Which of these 10 crystals of two elements has a quasiparticle mass enhancement of 1.05, within 0.03? We calculate the quasiparticle mass enhancement one candidate at a time with PBEsol+DMFT in w2dynamics 1.1.5 on the bands of Quantum ESPRESSO 7.5. The crystal structures were relaxed beforehand with r2SCAN, a different method from the one used here. The calculations assume a paramagnet at 600 K. We already have the maximum instantaneous d-shell moment for all candidates from earlier calculations. Here they are.

```
candidate  structure  max. instantaneous moment of a d shell (μB)
VW              Cmmm                                        1.842
TiSi2         I4/mmm                                        1.636
CuS           P6_3mc                                        0.557
CrCo5           Amm2                                        2.150
Pt3Rh         P4/mmm                                        1.295
Mn2Al         I4/mcm                                        2.148
AuPd          P4/mmm                                        0.647
Nb2N           P-31m                                        1.676
Pd2Mo           Immm                                        1.845
NbSi            Cmcm                                        1.723
```

In earlier results for crystals of two elements, the quasiparticle mass enhancement was mostly larger where the maximum instantaneous d-shell moment was larger. This tells us which candidate to try next. The first candidate is CrCo5, and its quasiparticle mass enhancement comes out as 1.81. Since that is too high, we choose AuPd, with a smaller maximum instantaneous d-shell moment of 0.647 μB, and obtain 1.06. That matches the target 1.05 within the tolerance, so this is the crystal we wanted.